### Which number of layers gives GaS (P6_3/mmc) the wanted electron affinity?

The question here is at which number of layers the electron affinity of GaS (P6_3/mmc) reaches 3.78 eV, within 0.01 eV. Calculations with HSE06@PBE in GPAW answer it. The structures were not relaxed with the same method. That step had been done with PBE+D3(BJ) beforehand. One thing to be aware of is that the setting cannot be varied freely. Runs are possible at 1, 2, 3 and 4 layers and at no other values.

I started at 3 layers, which gives 3.73 eV.
That lies below the target, and from one run there is no way to know the right direction. So I checked 1 layer, and it gives 3.51 eV.
That was the wrong direction. On the other side, at 4 layers, the value is 3.77 eV.
That is within the tolerance, so the search stops here.